Using VASP with LC-ωPBE, band gap is calculated candidate by candidate to find which of 9 crystals of two elements reaches 8.75 eV within 0.10 eV. All structures had previously been relaxed at the r2SCAN level. Below, the candidates are listed with their known mean atomic mass.

```
candidate           mean atomic mass (u)
SiGe (zinc blende)                  50.4
SnO2 (rutile)                       50.2
AuP2 (P2_1/c)                       86.3
SiTe2 (I-42d)                       94.4
SnS (Pnma)                          75.4
SiC (P6_3mc)                        20.0
AlN (rock salt)                     20.5
ZnTe (zinc blende)                  96.5
AgP2 (P2_1/c)                       56.6
```

Guided by earlier results for crystals of two elements, in which a higher mean atomic mass mostly accompanies a smaller band gap, the search picks candidates accordingly. Starting with SnS yields 5.37 eV. Since the value is too low, AlN is tried next, having a lower mean atomic mass of 20.5 u. It yields 11.68 eV. Linear estimation from the latest pair suggests a mean atomic mass near 46.0 u, so SnO2 (50.2 u) is next, yielding 8.43 eV. Combining the completed calculations with the search criterion places the mean atomic mass of the sought crystal between 20.5 u and 50.2 u. None of the untested candidates lies within this window. Among the crystals computed so far, SnO2 came closest, with 8.43 eV.